I wanted the strain along [010] under uniaxial stress at which TaNb2P3 (Cm) has a volume per atom of 15.433 Å³, to within 0.010 Å³. To find it, I ran PBEsol in VASP. Runs are possible at -4.5, -3, -1.5 and 0 % and at no other settings.

The first run, at 0 %, gives 15.516 Å³. The result so far is too high. Since stretching a crystal usually gives it more volume, I moved to −1.5 %, which gives 15.430 Å³. This lies within the tolerance, which ends the search after two runs. An interpolation between the runs puts exactly 15.433 Å³ at about −1.45 %.